Among 10 crystals that contain gallium, the workflow seeks one with a mean nearest-neighbour distance within 0.0200 Å of 2.4447 Å, calculating the mean nearest-neighbour distance with SevenNet-0 in SevenNet for one candidate at a time.

Known mean atomic mass for all candidates:

```
candidate    structure  mean atomic mass (u)
ScGaN2           P-4m2                  35.7
GaAgSbCl           R3m                  83.7
Al2GaAs3          P3m1                  58.1
GaIn2BiS6           R3                  70.1
GaN           wurtzite                  41.9
Al2GaNi2          P3m1                  48.2
Al2GaInO6          R32                  33.5
Li3AlGa2S5O         Cm                  30.3
GaCu6Sn          P-6m2                  71.2
Ga3SbAs2            Cm                  80.1
```

For crystals that contain gallium, the mean nearest-neighbour distance is mostly larger where the mean atomic mass is higher, according to earlier results. The next candidate is chosen on this basis. First, Ga3SbAs2 is calculated. Its mean nearest-neighbour distance is 2.5205 Å. Next, with a lower mean atomic mass: GaCu6Sn (71.2 u), giving 2.6117 Å. The result for GaCu6Sn moved away from the target, against the rule of thumb, so mean atomic mass is not all that counts. The search continues. To lower the result, Al2GaAs3 is tried, with a lower mean atomic mass of 58.1 u. It gives 2.4790 Å. Too high. A candidate with a lower mean atomic mass is next, Al2GaNi2 (48.2 u), which gives 2.4333 Å. This is the crystal being looked for. The search ends after four runs.